# Looking through chlorine-doped crystals for a target change in volume per atom

Here is how I searched the 10 chlorine-doped crystals for one with a change in volume per atom of 0.8 %, to within 0.1 %. Each change in volume per atom was calculated separately with MACE-MPA-0 in MACE 0.3.16.

The table below lists the distance to the site's neighbours of each candidate, taken from earlier calculations.

| candidate | crystal structure | defect | mean distance to neighbours (Å) |
|---|---|---|---|
| Cd2TeSe | P-4m2 | Cl-doped, cell of 32 atoms | 2.94 |
| Ca4Te3Se | Pm-3m | Cl-doped, cell of 32 atoms | 3.31 |
| Ba2ScTaO6 | Pmm2 | Cl-doped, cell of 40 atoms | 2.49 |
| Hf2S | P6_3/mmc | Cl-doped, cell of 24 atoms | 2.72 |
| MgCu2SiS4 | Pmn2_1 | Cl-doped, cell of 32 atoms | 2.65 |
| HfC | rock salt | Cl-doped, cell of 32 atoms | 2.52 |
| Mg3Se2S | P3m1 | Cl-doped, cell of 24 atoms | 2.79 |
| Cd3SeS2 | P3m1 | Cl-doped, cell of 24 atoms | 2.83 |
| PbTe | rock salt | Cl-doped, cell of 32 atoms | 3.33 |
| Mg2TeS | Cm | Cl-doped, +2.4% biaxial strain in the (11-20) plane, cell of 32 atoms | 2.86 |

The choice was guided by earlier results for chlorine-doped crystals, where those with a larger distance to the site's neighbours mostly have a smaller change in volume per atom.

The first candidate was Cl-doped PbTe, with a change in volume per atom of 0.2 %. Being too low, the result pointed to a crystal with a smaller distance to the site's neighbours. That was Cl-doped Ca4Te3Se, at 3.31 Å, with a result of 0.1 %. The rule of thumb failed for Cl-doped Ca4Te3Se, whose result lay further from the target, so the distance to the site's neighbours alone does not settle it. The search continued from that point. To bring the value up, the next candidate needed a smaller distance to the site's neighbours, so I took Cl-doped Cd2TeSe (2.94 Å), which gave 0.7 %. That makes this crystal the one being looked for, and the search stops here.